This search covers 12 sheets that contain bismuth. The target energy above the bulk is 0.723 J/m², within 0.005 J/m². Candidates are calculated one after the other with SevenNet-l3i5+D3(BJ) in SevenNet 0.13.0. Table: layer spacing for each candidate, from earlier calculations.

<table>
<tr><th>candidate</th><th>form</th><th>layer spacing (Å)</th></tr>
<tr><td>MnBi2Te4</td><td>2 layers</td><td>13.54</td></tr>
<tr><td>BiTeCl</td><td>2 layers</td><td>6.28</td></tr>
<tr><td>Bi2Se2S</td><td>2 layers</td><td>9.39</td></tr>
<tr><td>Bi5SbTe9</td><td>2 layers</td><td>10.13</td></tr>
<tr><td>Bi2Sb2Te5Se</td><td>2 layers</td><td>10.03</td></tr>
<tr><td>Bi2Se3</td><td>2 layers</td><td>9.54</td></tr>
<tr><td>BiAsTeSe2</td><td>2 layers</td><td>9.33</td></tr>
<tr><td>Bi2Sb2Te5S</td><td>2 layers</td><td>10.01</td></tr>
<tr><td>BiSb3Te6</td><td>2 layers</td><td>10.07</td></tr>
<tr><td>LuBiS2O</td><td>2 layers</td><td>13.96</td></tr>
<tr><td>Bi2Sb2Te3Se3</td><td>2 layers</td><td>9.77</td></tr>
<tr><td>BiSbTe3</td><td>3 layers</td><td>10.09</td></tr>
</table>

Guide for the search: in earlier results for sheets that contain bismuth, the energy above the bulk is mostly higher where the layer spacing is larger.

The search starts with BiAsTeSe2. Result: 0.340 J/m².

This is too low. The next choice is LuBiS2O, whose layer spacing is larger, at 13.96 Å. It gives 0.725 J/m².

It meets the target of 0.723 J/m² within the tolerance. The search stops after two runs.